A volume per atom of 34.8 Å³, within 0.9 Å³, is sought among 15 crystals of three elements. The volume per atom of each candidate is obtained separately from a PET-OMat-S+D3(BJ) calculation in UPET 0.3.1. What is known beforehand is the mean atomic mass of each candidate, as given below.

```
candidate,structure,mean atomic mass (u)
AlGa2P3,Cm,43.2
AlGa2N3,P6_3mc,34.7
Sc3InN4,Cmmm,38.2
Sb2Te2Se,C2/m,115.5
BiIO,P4/nmm,117.3
Cd4HgTe5,Imm2,128.8
Cd6SeS5,P-62m,76.1
Na3AsS4,P-42_1c,34.0
BaSbBr,Fdd2,113.0
AlIn4P5,R3m,64.1
Ga2SeS,Cm,62.6
CaMg2Se3,P-3m1,54.3
ScAlN2,R3m,25.0
Al3SbP2,I-4m2,44.1
InAlN2,R3m,42.5
```

Earlier results for crystals of three elements show that those with a higher mean atomic mass mostly have a larger volume per atom, and this guides the choice of candidates.

First to be calculated is Ga2SeS, which comes out at 23.0 Å³. As the result is too low, the search moves to a higher mean atomic mass and takes Sb2Te2Se (115.5 u), which comes out at 29.3 Å³. Since the result lies below the target, the next candidate should have a higher mean atomic mass. The crystal Cd4HgTe5, with 128.8 u, gives 34.8 Å³. With this the result falls inside the tolerance, which identifies the crystal that was looked for.